### Search for a target elastic constant C33 among crystals that contain cadmium

The aim is to find, among 8 crystals that contain cadmium, one with an elastic constant C33 of 77 GPa to within 3 GPa. Candidates are calculated one after another using LDA in SIESTA.

Earlier calculations give the mean nearest-neighbour distance of each candidate, as listed below.

```
candidate           mean nearest-neighbour distance (Å)
CdGeN2 (R-3m)                                      1.87
Cd2SeS (P-4m2)                                     2.54
Cd2TeSe (R3m)                                      2.66
CsCd4P3 (R-3m)                                     2.67
CdTe (zinc blende)                                 2.78
CdPbSe2 (R-3m)                                     2.87
MgCdS2 (I-42d)                                     2.44
ZnCdO2 (P-4m2)                                     2.01
```

For crystals that contain cadmium, earlier results indicate that the elastic constant C33 is mostly lower where the mean nearest-neighbour distance is larger. This trend guides the choice.

First in line is MgCdS2. Its calculated elastic constant C33 is 85 GPa. A larger mean nearest-neighbour distance is needed after this high result, and Cd2SeS, at 2.54 Å, is calculated next, giving 77 GPa. In total two runs were needed to find the crystal that was looked for.